## Finding the crystal among crystals of three elements with the wanted density

The task is to pick out, from 10 crystals of three elements, one with a density of 4.3 g/cm³ within 0.2 g/cm³. The candidates are calculated singly with r2SCAN in the unnamed plane-wave code.

Below is the mean atomic mass for every candidate, known before the search starts.

```
candidate  structure  mean atomic mass (u)
W2S3O3          C2/m                  64.0
AgSi2P3           Cm                  42.8
Mo2SiGe3        Amm2                  73.0
Zr4Co7Ge6      Im-3m                  71.4
LuAlB4          Cmmm                  40.9
GaMo2C      P6_3/mmc                  68.4
Zr2N2O        I4/mmm                  45.3
Mg2AsH        P4/mmm                  31.1
Mg2GaTl        F-43m                  80.7
TiAlC2          R-3m                  24.7
```

We lean on earlier results for crystals of three elements, in which a higher mean atomic mass mostly goes together with a higher density. First up is AgSi2P3, with a density of 3.7 g/cm³. The value is too low, so we went for Zr2N2O, which has a higher mean atomic mass of 45.3 u. It gives 4.2 g/cm³. So this is the crystal we were looking for, and the search ends after two runs.